The question here is which of 12 crystals of space group P-1 has a minimum direct gap of 1.431 eV, within 0.060 eV. We calculate the minimum direct gap one candidate at a time, with r2SCAN+rVV10 in the unnamed code.

Each candidate's volume per atom is known from previous calculations and is listed below.

```
candidate        volume per atom (Å³)
PbH22C16Br6N2F2                  12.3
H3C4S2NO                         12.0
SiH22C16Br6N2F2                  11.7
PH2C8OF3                         11.5
TeH5C9ClO                        11.9
H5SeC9ClO                        11.2
H2C9S2I2N2                       15.7
MoTe4Br                          30.5
H5C5SN3                          10.3
H5C5N3O                           9.2
SnH22C16Br6N2F2                  12.2
Te6H2C7                          20.7
```

Among crystals of space group P-1, a larger volume per atom has mostly gone with a smaller minimum direct gap in earlier results, and the search uses this to choose candidates. To begin, we calculate H5C5N3O and obtain 2.625 eV. That is too high, so we move to a crystal with a larger volume per atom: Te6H2C7, at 20.7 Å³. It gives 0.560 eV. A straight line through the last two results puts the target at a volume per atom of about 15.8 Å³. Of the candidates left, H2C9S2I2N2 comes nearest with 15.7 Å³, and it gives 1.573 eV. This is where the search stops. Judging by the results and the guiding rule, a matching crystal would have a volume per atom somewhere between 15.7 Å³ and 20.7 Å³. Among the candidates not yet tried, none lies there. The closest result so far is 1.573 eV, for H2C9S2I2N2.